Search among 16 point defects in crystals that contain lutetium for one with a defect formation energy of 13.5 eV, with a tolerance of 0.5 eV. The defect formation energy of each candidate is calculated in turn, with MACE-MPA-0 in MACE.

Earlier calculations already give the outward shift of the neighbours of every candidate, listed below.

| candidate | crystal structure | defect | mean outward shift of neighbours (Å) |
|---|---|---|---|
| LuNi2Si2 | I4/mmm | Ni vacancy, −1% biaxial strain in the (001) plane, cell of 24 atoms | -0.141 |
| LuTiSi | P4/nmm | Ti vacancy, cell of 23 atoms | -0.010 |
| LuPd3 | Cu3Au type | Lu vacancy, cell of 31 atoms | -0.046 |
| LuTaO4 | C2/c | O vacancy (4-fold site), cell of 23 atoms | 0.022 |
| LuScTa2O8 | C2 | Ta vacancy (site 1 of 2), cell of 23 atoms | 0.295 |
| LuAl2 | cubic Laves | Lu vacancy, cell of 23 atoms | 0.006 |
| LuNiP | half-Heusler | Lu vacancy, cell of 23 atoms | -0.972 |
| CsLuS2 | P6_3/mmc | Lu vacancy, cell of 31 atoms | 0.185 |
| Lu2AlGaB8 | Amm2 | Ga-on-Lu antisite, cell of 24 atoms | 0.007 |
| LuTlSe2 | R-3m | Se vacancy, cell of 27 atoms | 0.195 |
| NaLuSeS | I4_1md | Na-on-Lu antisite, cell of 32 atoms | 0.135 |
| Lu2Si2O7 | C2/m | Si vacancy, cell of 32 atoms | 0.104 |
| LuYTa2O8 | C2 | O vacancy (site 4 of 4), cell of 23 atoms | 0.128 |
| Li2LuIn | Heusler | Lu vacancy, cell of 31 atoms | -0.310 |
| LuAl3O6 | R3 | Lu vacancy, cell of 39 atoms | 0.109 |
| LuScNi2Sb2 | R3m | Ni vacancy (next to 3 Lu, 4 Sb and 1 Sc), cell of 23 atoms | -0.024 |

Within point defects in crystals that contain lutetium, earlier results mostly pair a larger outward shift of the neighbours with a higher defect formation energy. The selection follows this.

The search starts with the Lu vacancy in LuPd3, whose defect formation energy comes out at 1.3 eV. With the value too low, the Se vacancy in LuTlSe2 comes next for its larger outward shift of the neighbours of 0.195 Å, and it gives 3.3 eV. Too low. Next is the Ta vacancy in LuScTa2O8, which has a larger outward shift of the neighbours (0.295 Å), giving 13.8 eV. That matches the target within tolerance, and the search ends with this crystal.